This page records a search among 14 films with (010) faces for an ionisation energy of 8.739 eV (tolerance 0.100 eV). Calculations were done one by one with HSE06@PBE in GPAW. I used structures that had already been relaxed with PBEsol.

Earlier calculations already give the band gap for all candidates. Here they are:

```
candidate         crystal structure                     film  band gap (eV)
AlGa3As2P2(010)                  Cm                    7.9 Å            1.8
SnSiO4(010)                  P2_1/c                    6.8 Å            3.7
AlGaIn2As4(010)                  Cm                    6.2 Å            0.9
AlGaInP3(010)                  Imm2                    7.9 Å            1.9
Al2GaIn2As5(010)                 Cm                    4.1 Å            2.3
ZnCd2Te3(010)                  Imm2                   13.5 Å            2.1
YTaO4(010)                     P2/c                   10.8 Å            6.1
Zn2SeS(010)                      Cm                    9.7 Å            3.2
SrSnS3(010)                    Pnma                    7.7 Å            1.9
HfSnO4(010)                    Cmmm                   13.6 Å            3.7
Al3Ga2AsP4(010)                  Cm                    5.8 Å            1.1
Al2GaN3(010)                      –  14 Å, Al at the surface            3.6
AlIn2P3(010)                   Imm2                   18.2 Å            1.9
AlGa2N3(010)                   Imm2                   14.2 Å            3.4
```

For films with (010) faces, earlier results point to a pattern: a larger band gap usually comes with a higher ionisation energy. That is what I went by here. I began with AlGaInP3(010) and got 5.812 eV. That is too low, so next is a crystal with a larger band gap: YTaO4(010), with 6.1 eV. It gives 8.835 eV. This is the crystal I was looking for, so the search ends here.